The question is which of 11 crystals that contain antimony reaches a density of 5.533 g/cm³, with a tolerance of 0.100 g/cm³. N12 calculations in VASP 6.6.1 test one candidate at a time. The table gives the mean atomic mass, already known, for every candidate.

```
candidate           mean atomic mass (u)
ZnSnSb2 (I-42d)                    106.9
SnSb (Pmna)                        120.2
AlGaInSb3 (P3m1)                    96.1
Ga2In2Sb3As (Pmm2)                 101.2
NaCu2SbS4 (I-42m)                   50.0
LiCu2SbS4 (I-42m)                   48.0
ZnSnSbP (Cc)                        84.2
Al3SbAs2 (Imm2)                     58.8
PtSb2 (Pa-3)                       146.2
Cu2HgSbS4 (I-42m)                   72.2
MgGeSb2 (I-42d)                     85.1
```

Within crystals that contain antimony, mean atomic mass and density mostly rise together in earlier results, with a higher mean atomic mass giving a higher density. This guides which candidate comes next.

Calculated first, ZnSnSbP gives a density of 5.329 g/cm³.

Since the value is too low, MgGeSb2 follows, with its higher mean atomic mass of 85.1 u. The result is 4.573 g/cm³.

With MgGeSb2, the result moves away from the target despite its mean atomic mass. The rule of thumb is only a guide, and the search continues. Since the value is too low, AlGaInSb3 follows, with its higher mean atomic mass of 96.1 u. The result is 5.211 g/cm³.

A straight line through the last two results puts the target at a mean atomic mass of about 101.7 u. Of those left, Ga2In2Sb3As comes nearest (101.2 u), and it gives 5.602 g/cm³.

It is therefore the crystal that was sought, and no further candidates need checking.